We want the thickness of a film with (11-20) faces at which NbN (WC type) has a mean nearest-neighbour distance of 2.156 Å, give or take 0.002 Å. I used PET-MAD-S 1.6 in UPET to find it. The settings available to me are 4.4, 5.9, 7.3 and 8.8 Å, and nothing in between.

The first run, at 5.9 Å, gives 2.114 Å.

That lies below the target. A second run at 4.4 Å was needed to find the direction. It gives 2.113 Å.

That step went the wrong way. So I tried 8.8 Å, on the other side. It gives 2.155 Å.

That is within the tolerance, so the search stops here.

For reference, this is the full list of runs in order.

| thickness (Å) | mean nearest-neighbour distance (Å) |
|---|---|
| 5.9 | 2.114 |
| 4.4 | 2.113 |
| 8.8 | 2.155 |